Here we search for one setting. What share of Ta replaced by V brings the lattice parameter b of Ta2O5 (Pmmn) to 12.930 Å? We accept any result within 0.020 Å. The runs use the unnamed code with r2SCAN. The available settings are 0, 6.25, 12.5 and 25 %. No values in between can be computed here.

Run one, at 0 %, gives 13.006 Å. The first run sat at the edge of the available settings. Its result was too high, so every remaining candidate lies on one side. We try 12.5 % and get 12.851 Å. A linear estimate from the last two runs puts the target near 6.1 %. We take the closest setting we have, 6.25 %. The result is 12.933 Å. This is close enough. At 6.25 % we get 12.933 Å, which meets the target. We needed three runs.